The question here is the biaxial strain in the (001) plane at which K2TaVO6 (Amm2) attains a minimum direct gap of 2.44 eV, within 0.01 eV, and it is answered by calculations with PBEsol in SIESTA. Runs could be performed at -2.25, -1.5, -0.75 and 0 % and at no other settings.

To begin with, a run at 0 % gives 2.31 eV.

With the first run placed at the extreme end of the range and its result too low, the search could only move in one direction. −0.75 % was therefore tried next, giving 2.38 eV.

A straight line through the last two runs reaches the target at about −1.39 %. The nearest available setting is −1.5 %, which gives 2.45 eV.

The result falls within the tolerance, which concluded the search.